# PbO (Pbcm): adjusting share of O replaced by S to obtain a required band gap

The aim is to find the share of O replaced by S at which PbO (Pbcm) attains a band gap of 2.826 eV (tolerance 0.090 eV). Calculations with HSE06 in the unnamed plane-wave code are used to answer this. All calculations start from geometries previously relaxed with rVV10. Calculations are available only at the following settings: 0, 25, 50 and 100 %.

The first run, at 25 %, gives 2.067 eV. Since the value is too low and the direction is not yet known, 100 % is tried next. The result is 0.991 eV. The last step went the wrong way, so 0 %, on the other side, is tried next. It gives 2.857 eV. This meets the target within the tolerance. The search concludes after three runs. An interpolation between the runs places the exact value of 2.826 eV at approximately 1.0 %.